Selection from crystals that contain cobalt by density of states near the Fermi level

Target: a density of states near the Fermi level of 1.560 states/eV per atom within 0.050 states/eV per atom, among 13 crystals that contain cobalt. Each candidate was calculated individually with PBE using GPAW.

The mean nearest-neighbour distance of each candidate, taken from earlier calculations, is listed below.

```
candidate    structure  mean nearest-neighbour distance (Å)
CoPd2Si6          Immm                                 2.37
Co6RuW           P-6m2                                 2.50
TiAl3Co4         Im-3m                                 2.50
YCo5            P6/mmm                                 2.50
ZnCo2Ge        Heusler                                 2.49
CoRu2Sn        Heusler                                 2.68
Co2Pt4Ge3         Amm2                                 2.44
CoNi2Pt2Si4       P3m1                                 2.31
AlCo2Mo        Heusler                                 2.55
CoNiSiGe            Pm                                 2.31
Fe2CoNi           P3m1                                 2.50
AlCo6W           P-6m2                                 2.50
GaCo         CsCl type                                 2.50
```

Among crystals that contain cobalt, a larger mean nearest-neighbour distance has mostly gone with a higher density of states near the Fermi level in earlier results, and the selection was made accordingly.

For ZnCo2Ge, the first candidate, the calculated density of states near the Fermi level is 0.692 states/eV per atom. The value lies below the target. CoRu2Sn, whose mean nearest-neighbour distance is larger at 2.68 Å, was calculated next and gives 1.546 states/eV per atom. This crystal meets the criterion, and the search stops here.